For Zr2HfTaO8 (P-4m2), we look for the biaxial strain in the (100) plane that brings the mean nearest-neighbour distance to 2.071 Å, to within 0.001 Å, using PBEsol calculations in VASP. Runs can be done only at -3, -2, -1 and 0 %, and at no other settings.

At -1 %, the first result is 2.067 Å. The value is too low so far. One run is not enough to tell which direction helps, so we try -2 % next, which gives 2.071 Å. This is close enough to 2.071 Å, and the search ends.